# The volume per atom of Al3SbAs2 (I-4m2) and the share of As replaced by P needed to reach a given value

Our aim is to find the share of As replaced by P at which Al3SbAs2 (I-4m2) has a volume per atom of 23.5 Å³, within 0.1 Å³. To this end we carry out a series of PBEsol calculations in VASP. Here the choice is limited: a run can be performed at 0, 25, 50, 75 and 100 %, and at no other setting.

The search opens with a run at 25 %, which gives 24.5 Å³. Since the result is too high and one point does not reveal the direction, we try 0 % next and obtain 24.9 Å³. That step moved away from the target, so the next run is at 75 %, on the other side, and it yields 23.5 Å³. That falls within the tolerance, so no further runs are needed, and the search is complete after three runs.

For reference, the runs discussed above are gathered in the following table in the order in which they were made.

```
share replaced (%)  volume per atom (Å³)
25                                  24.5
0                                   24.9
75                                  23.5
```